This search looks for the shear strain between [0001] and [11-20] that gives In2O3 (R-3) a mean nearest-neighbour distance of 2.117 Å ± 0.001 Å. The runs are made with r2SCAN in VASP. Runs are possible only at 0, +1.8, +3.6 and +5.4 %.

The search starts at 0 %. The result is 2.124 Å.

At the extreme setting of the first run, the value is too high. This leaves settings on one side only. The search moves to +1.8 %. It gives 2.121 Å.

By a straight line through the last two results, the target lies at about +4.2 %. The nearest setting available is +3.6 %. There the result is 2.117 Å.

This lies within the tolerance. The search ends after three runs.